Control of the mean nearest-neighbour distance of CdSe (zinc blende) by the share of Cd replaced by Zn

The aim is to find the share of Cd replaced by Zn that brings the mean nearest-neighbour distance of CdSe (zinc blende) to 2.47 Å within 0.01 Å. We calculate this with PET-OMAD-S in UPET. We compute this quantity only at 0, 25, 50, 75 and 100 %.

We start at 25 % and obtain 2.52 Å. Being too high, this result needs a second run to indicate the direction. At 75 %, we obtain 2.47 Å. With this value inside the tolerance around the target of 2.47 Å, the search concludes.